Among 8 crystals of space group P321, which one comes to a minimum direct gap of 1.84 eV, within 0.05 eV? To find out, PBE calculations are run in GPAW, one crystal at a time. The table below collects the formation energy for every candidate, as found in earlier calculations.

```json
[
  {"candidate": "Zn3WPb3Sb2O14", "formation energy (eV/atom)": -1.4136},
  {"candidate": "SnSiO4", "formation energy (eV/atom)": -1.9627},
  {"candidate": "TiSiO4", "formation energy (eV/atom)": -2.8238},
  {"candidate": "SiGeO4", "formation energy (eV/atom)": -2.1046},
  {"candidate": "Mg3WPb3Sb2O14", "formation energy (eV/atom)": -1.7657},
  {"candidate": "ZrSiO4", "formation energy (eV/atom)": -2.9160},
  {"candidate": "Hg3WPb3Sb2O14", "formation energy (eV/atom)": -1.0920},
  {"candidate": "Cd3WPb3Sb2O14", "formation energy (eV/atom)": -1.3203}
]
```

To choose among the candidates, we use what earlier results show for crystals of space group P321: a higher formation energy mostly comes with a smaller minimum direct gap.

1. We start with SiGeO4. Its minimum direct gap comes out as 3.53 eV.
2. Too high, so a higher formation energy is wanted next. Hg3WPb3Sb2O14, with −1.0920 eV/atom, gives 1.84 eV.

The result is within the tolerance. This is the crystal we were searching for.